Which of the 9 films that contain aluminium has an electron affinity of 4.26 eV, give or take 0.08 eV? I checked one candidate at a time with BLYP calculations in SIESTA 5.4.2. These calculations start from structures that had already been relaxed with PBE. Here is the band gap for each candidate, taken from earlier calculations:

| candidate | crystal structure | film | band gap (eV) |
|---|---|---|---|
| AlGaIn2N4(010) | Cm | 5.0 Å | 0.690 |
| AlGaO3(100) | – | 12 Å, Al at the surface | 2.997 |
| AlGa2InO6(100) | – | 12 Å, In at the surface | 2.316 |
| ScAl2N3(0001) | P-3m1 | 12.7 Å | 3.305 |
| Al2O3(100) | C2/m | 17.4 Å | 4.445 |
| MgAlGaO4(11-20) | R3m | 6.3 Å | 2.505 |
| YAlO3(11-20) | R-3c | 8.0 Å | 4.018 |
| Al2Ga3AsP4(11-20) | R3m | 7.9 Å | 1.411 |
| ScAlGa2O6(100) | – | 12 Å, Sc at the surface | 3.364 |

Among films that contain aluminium, a larger band gap has mostly gone with a smaller electron affinity in earlier results. That steered which candidate I picked next.

I started with YAlO3(11-20), which gave 2.06 eV. Since the result was too low, I moved to a crystal with a smaller band gap, AlGa2InO6(100) (2.316 eV), and got 4.16 eV. To bring the value up, I chose Al2Ga3AsP4(11-20), with a smaller band gap of 1.411 eV, and it gave 3.62 eV. For Al2Ga3AsP4(11-20) the result went the opposite way from what the band gap suggested, so the band gap is not the only factor. With the result too low, AlGaIn2N4(010) came next because of its smaller band gap (0.690 eV). It gave 4.25 eV. Since this is within the tolerance, this crystal is the answer, found after four runs.